Finding a crystal with a wanted minimum direct gap among crystals that contain sulfur

Among 15 crystals that contain sulfur, which has a minimum direct gap of 4.638 eV? We accept a deviation of 0.100 eV. The minimum direct gap comes from r2SCAN0 calculations in VASP 6.6.1, one candidate at a time. All crystal structures had been relaxed with PBEsol before these calculations.

The mean atomic mass of every candidate is known in advance. It is listed below.

```
candidate           mean atomic mass (u)
CdPbS2 (R-3m)                       95.9
MgSO4 (Cmcm)                        20.1
WS3 (P2_1/c)                        70.0
Al2AgAuS4 (P222_1)                  60.9
Mg2HgTe2S (P3m1)                    89.4
CuCSN (P6_3mc)                      30.4
Zn5SeS4 (R3m)                       53.4
HgPb2Te2S (P3m1)                   150.4
Hg5SeS4 (R3m)                      121.0
Cd2TeS (P3m1)                       96.1
ZnS (wurtzite)                      48.7
MgPb2Se2S (Immm)                   104.8
CdS (zinc blende)                   72.2
Zn2HgTe2S (P3m1)                   103.1
Zn2TeS (P3m1)                       72.6
```

Earlier results for crystals that contain sulfur link the two properties: a higher mean atomic mass usually means a smaller minimum direct gap. We use this to choose.

Starting with MgSO4, we obtain 9.008 eV. The value is too high. Next comes Cd2TeS, whose mean atomic mass is higher, at 96.1 u. It gives 1.870 eV. With a straight line through the last two results, we expect the target near a mean atomic mass of 66.6 u. We take WS3 (70.0 u) and get 2.365 eV. That is too low. So we take a crystal with a lower mean atomic mass: CuCSN, at 30.4 u. It gives 4.548 eV. The target was 4.638 eV, and this crystal meets it. We stop after four runs.